## Searching crystals that contain gallium for a target transverse speed of sound

Which of 13 crystals that contain gallium has a transverse speed of sound of 4.162 km/s, to within 0.080 km/s? We calculate the transverse speed of sound one candidate at a time with r2SCAN in VASP. The table below lists the mean nearest-neighbour distance of each candidate, taken from earlier calculations.

```
candidate    structure  mean nearest-neighbour distance (Å)
GaIn3H12          R-3m                               1.8386
GaN           P6_3/mmc                               1.9126
AlGa2Sb3         I-4m2                               2.6629
Ga3SbAs2         I-4m2                               2.5032
TiGa3N4          Pm-3m                               2.1312
GaIn5As6          P31m                               2.5647
Mg3GaAs          Pm-3m                               2.6860
Al3GaFe2            C2                               2.4817
Ga2InN3           P3m1                               1.9722
Al2GaP3           P3m1                               2.3657
AlGa2BP2N2          Pm                               1.8633
LuGa3       Cu3Au type                               2.9488
AlGa3SbP3         Amm2                               2.4012
```

Earlier work on crystals that contain gallium shows that their transverse speeds of sound mostly fall as their mean nearest-neighbour distances grow, so the mean nearest-neighbour distance of a candidate is a fair guide to its transverse speed of sound. Our first choice is AlGa2BP2N2, with a result of 4.683 km/s. The result is above the target. Next is TiGa3N4, with a larger mean nearest-neighbour distance of 2.1312 Å, which gives 4.216 km/s. This crystal meets the target of 4.162 km/s, so the search stops after two runs.